Out of 13 crystals of four elements, we look for a crystal whose effective hole mass comes to 2.1 mₑ, allowing 0.1 mₑ. Its effective hole mass is computed candidate by candidate with PBE+D3(BJ) in VASP. The structures used here were not relaxed with the same method but had been relaxed beforehand with PBE.

The table below lists, for each candidate, the band gap obtained in earlier calculations.

| candidate | band gap (eV) |
|---|---|
| Zn4SiGe3N8 (P1) | 1.834 |
| Zn2GeSnO6 (R3) | 1.631 |
| In4Si3GeO14 (R-3m) | 1.590 |
| Si2GeSnO8 (C2) | 3.295 |
| LaLuAl2O6 (I-42m) | 3.867 |
| Na2Li2Se3S (P3m1) | 0.480 |
| BaSr3Cl4F4 (I4mm) | 5.758 |
| Si3GePb4C8 (I-4m2) | 0.844 |
| SiGe3Pb4C8 (I-4m2) | 0.477 |
| BaSrCl2F2 (Imma) | 5.686 |
| Na2Li2SeS3 (P3m1) | 0.890 |
| Al3Ga2As3P2 (Imm2) | 1.357 |
| Mg2Ge2As3P (C2) | 0.782 |

Among crystals of four elements, a larger band gap has mostly gone together with a larger effective hole mass in earlier results, and the search uses this to decide which candidate to try. The first candidate is LaLuAl2O6, and its effective hole mass comes out as 1.1 mₑ. Since the value lies below the target, we turn to a crystal with a larger band gap, namely BaSrCl2F2 with 5.686 eV, and obtain 1.5 mₑ. Because the last value is too low, the next candidate should have a larger band gap. BaSr3Cl4F4, at 5.758 eV, is chosen and yields 2.1 mₑ. This is within the tolerance around the target of 2.1 mₑ, so the crystal sought has been found.